Goal: the biaxial strain in the (010) plane at which the volume per atom of Ge3C (C2/m) reaches 16.32 Å³, within 0.05 Å³. Calculations use r2SCAN in the unnamed code. Calculations can be done for -2, -1, 0, +1 and +2 % and for no other settings.

At 0 %, the first calculation gives 16.82 Å³. Current value: too high. Since stretching a crystal usually gives it more volume, the search moves toward -1 %. The run at -1 % gives 16.55 Å³. A straight line through the last two runs reaches the target at about -1.9 %. The nearest available setting is -2 %. It gives 16.31 Å³. This lies within the tolerance. The search ends.

The table below gives every run described above, in order.

\begin{tabular}{lr}
\hline
strain (\%) & volume per atom (Å³) \\
\hline
0 & 16.82 \\
-1 & 16.55 \\
-2 & 16.31 \\
\hline
\end{tabular}